**Which of the crystals of space group Cmc2_1 has the wanted band gap?**

Out of 8 crystals of space group Cmc2_1, which one has a band gap of 5.93 eV (within 0.10 eV)? To find out, we calculated the band gap for the candidates one after the other, using rSCAN in Quantum ESPRESSO 7.5. We did not relax the structures in this step. They had already been relaxed with r2SCAN. To guide the search, the table shows the known mean atomic mass of each candidate.

```
candidate,mean atomic mass (u)
ZrW3Si4,94
ZrWMoN3,69
ScNbO4,34
ZrMo2N3,54
ScTaO4,48
ZrTi3Si4,43
Li2SiO3,15
AuSi2N3,49
```

Previous results for crystals of space group Cmc2_1 suggest that the mean atomic mass and the band gap tend to move in opposite directions: a higher mean atomic mass mostly means a smaller band gap. We let this guide our choice.

For AuSi2N3, our first candidate, we get a band gap of 1.97 eV. The result is too low. Li2SiO3, with a mean atomic mass of 15 u, is a candidate with a lower mean atomic mass, and it gives 5.96 eV. This crystal fits the target of 5.93 eV, and the search ends after two runs.